For BaAlSiH (P3m1), the biaxial strain in the (10-10) plane giving a minimum direct gap of 1.60 eV, within 0.01 eV, is located through HSE06@PBE calculations in GPAW 26.7.0. All structures had been relaxed with PBEsol before these calculations. The answer must come from runs at 0, +1, +2 and +3 %, since these are the only settings that can be computed.

Starting at 0 % gives 1.74 eV. The first run already used a setting at the end of the range, and its value came out too high. That leaves only the settings on one side of it, so the next run uses +1 %. It gives 1.66 eV. A linear estimate from the last two runs puts the target at about +1.7 %. The run at +2 %, the closest setting, gives 1.60 eV. The target is met within the tolerance, which ends the search.